# Crystals that contain tin with a specified mean nearest-neighbour distance

Among 8 crystals that contain tin, a crystal is sought whose mean nearest-neighbour distance is 2.85 Å ± 0.04 Å. Candidates are calculated one by one with PET-OMAD-S in UPET.

The mean atomic mass of each candidate, known beforehand, is given in the table.

```
candidate     structure  mean atomic mass (u)
Si7Sn              Amm2                 39.41
Si3Sn2C3            R3m                 44.71
SnSb2Te2S2         R-3m                 97.36
Ti3Sn        Cu3Au type                 65.58
GeSnO4          P-42_1m                 42.56
CdCu2SnTeS3          Cm                 72.75
MgSnC2N4           C2/m                 27.88
AlInSn4N2         P-6m2                 80.58
```

The choice is guided by earlier results for crystals that contain tin, in which a higher mean atomic mass was mostly accompanied by a larger mean nearest-neighbour distance.

Si7Sn is calculated first. Its mean nearest-neighbour distance is 2.38 Å. Too low. Next: CdCu2SnTeS3, with a higher mean atomic mass (72.75 u). Result: 2.37 Å. The result for CdCu2SnTeS3 moved away from the target, contrary to the rule of thumb, so the mean atomic mass does not determine the outcome alone. The search continues. Since the value lies below the target, SnSb2Te2S2 is chosen for its higher mean atomic mass of 97.36 u. It yields 2.87 Å. This is the crystal sought. The search is complete after three runs.